Calculations with LDA in CP2K 2026.2 are used to find which of 13 crystals that contain scandium has a band gap of 4.949 eV, within 0.200 eV. They are made for one candidate at a time. A word on the structures: they were relaxed with PBEsol before the calculations reported here.

The mean atomic mass is already known for all candidates. It is listed in the following table.

| candidate | structure | mean atomic mass (u) |
|---|---|---|
| Y2ScAlO6 | P-6m2 | 35 |
| Sc3AlInN5 | Imm2 | 35 |
| YScAlN3 | P3m1 | 34 |
| LaScAl2O6 | I-42m | 33 |
| Y2ScAlO6 | R-3 | 35 |
| YSc2InN4 | I-4m2 | 44 |
| Sc4SbAs3 | Pm-3m | 66 |
| NaScSi2O6 | C2/c | 22 |
| YSc | WC type | 67 |
| Sc2AlGaN4 | Cm | 30 |
| ScVNi2 | P4/mmm | 53 |
| YSc5GaN7 | Cm | 34 |
| ScGaN2 | P4/mmm | 36 |

Among crystals that contain scandium, a higher mean atomic mass has mostly gone together with a smaller band gap in earlier results, and the search makes use of this. First we calculate Y2ScAlO6 (R-3), which gives 4.327 eV. To bring the value up, we move to a lower mean atomic mass and take Sc2AlGaN4, at 30 u. The calculation gives 0.894 eV. Against expectation, Sc2AlGaN4 ends up further from the target. The mean atomic mass is a guide, not a law, and the search continues. Since the value is too low, the next candidate is NaScSi2O6, with a lower mean atomic mass of 22 u. Its result is 4.992 eV. With this, the crystal that matches the target of 4.949 eV has been found.